**Matching a target minimum direct gap within crystals that contain carbon**

The question here is which of 13 crystals that contain carbon has a minimum direct gap of 2.17 eV, within 0.10 eV. We calculate the minimum direct gap for one candidate at a time with r2SCAN+D4 in the unnamed code. For each candidate, the formation energy is already known from earlier calculations:

```
candidate,formation energy (eV/atom)
H3C4O (P2_1/c),-0.164
H8SeC13 (P2/c),0.010
HgH4C3I2N (P-1),-0.229
LiH3CO3 (Pna2_1),-1.310
TeH3C4 (P2_1/c),0.178
SiC (R3m),-0.375
HgH4C3Br2N (P-1),-0.280
H8C13O (P2/c),-0.088
LiH3CS3 (Pna2_1),-0.296
TeH8C13 (P2/c),0.041
H3Se2C4NO (P-1),-0.098
H3C4S (P2_1/c),0.010
SiC (zinc blende),-0.375
```

In earlier results for crystals that contain carbon, the crystals with a smaller minimum direct gap were mostly the ones with a higher formation energy, so we use the formation energy to guide the search.

Starting with TeH8C13, we get 2.43 eV. To bring the value down, we choose a crystal with a higher formation energy, namely TeH3C4 (0.178 eV/atom). The result is 2.17 eV. This crystal meets the target of 2.17 eV within the tolerance, and the search ends.